Calculations with MACE-MPA-0 in MACE were used to find the strain along [111] under uniaxial stress giving WO3 (ReO3 type) a volume per atom of 14.48 Å³, within 0.01 Å³. Only the settings -2.4, -1.2, 0, +1.2 and +2.4 % were available for the runs.

A first run at 0 % gave 14.39 Å³. The value so far was too low. Since stretching a crystal usually gives it more volume, the next run used +1.2 %, which gave 14.44 Å³. A linear estimate from the last two runs put the target at about +2.2 %. The run was made at +2.4 %, the nearest available, and gave 14.48 Å³. The result fell within the tolerance, and no further runs were needed.